At what biaxial strain in the (11-20) plane does MoSe2 (P6_3/mmc) attain a density of 6.92 g/cm³, to within 0.01 g/cm³? Calculations with PET-OMat-S+D3(BJ) in UPET are used to answer this. Within this study, a crystal can be evaluated at 0, +0.8, +1.6 and +2.4 % only.

The initial setting is +2.4 %. This gives 6.83 g/cm³. The result up to this point is too low. Given that stretching a crystal usually lowers its density, the setting +0.8 % is examined next. It gives 7.01 g/cm³.

A linear estimate from the last two runs places the target near +1.60 %. The closest setting available is +1.6 %, which yields 6.92 g/cm³. The result lies within the tolerance, so the search is concluded.